**On the biaxial strain in the (001) plane required for a chosen Poisson's ratio in SiGeSn2 (P-4m2)**

This study identifies, by calculation, the biaxial strain in the (001) plane required for the Poisson's ratio of SiGeSn2 (P-4m2) to equal 0.246 within 0.003. All runs use PBEsol as implemented in Quantum ESPRESSO. The settings considered here are limited to 0, +1.2, +2.4 and +3.6 %.

Starting at 0 %, we obtain 0.254. With the extreme setting yielding an excessive value in the first run, the remaining candidates all lie on a single side. The subsequent calculation at +2.4 % returns 0.225. A linear estimate based on the last two runs places the target near +0.7 %. The closest setting available is +1.2 %, which yields 0.237. Neither of the neighbouring settings 0 % and +1.2 % reproduces 0.246 within the tolerance, although their results lie on either side of it. The closest value, 0.254, is that of 0 %. A linear estimate between the two places the target at about +0.6 %.